This section searches for the pressure that gives ZrTiO4 (I4_1md) a maximum zone-centre phonon frequency without LO shift of 821 cm⁻¹, with a tolerance of 3 cm⁻¹. All runs use PBEsol, as implemented in VASP 6.6.1. Calculations are available only at 0, 3, 6, 9 and 12 GPa.

A first calculation at 3 GPa gives 803 cm⁻¹. This is too low, and one run does not show in which direction to go, so a second run is made at 6 GPa. It gives 819 cm⁻¹. This meets the target of 821 cm⁻¹ within the tolerance, and no further runs are needed.